ThAlRh (P-62m): which share of Al replaced by Ga gave the lattice parameter a we were after

We used UPET with PET-MAD-S 1.6 to work out which share of Al replaced by Ga gave ThAlRh (P-62m) a lattice parameter a of 7.1940 Å, allowing 0.0040 Å either way. Only the settings 0, 33.3, 66.7 and 100 % are admissible for the calculations.

We started at 33.3 % and got 7.2450 Å.

Since the result was too high and one run said nothing about the direction, the next run went at 100 %. It came out at 7.1952 Å. That was within the tolerance, so we stopped there.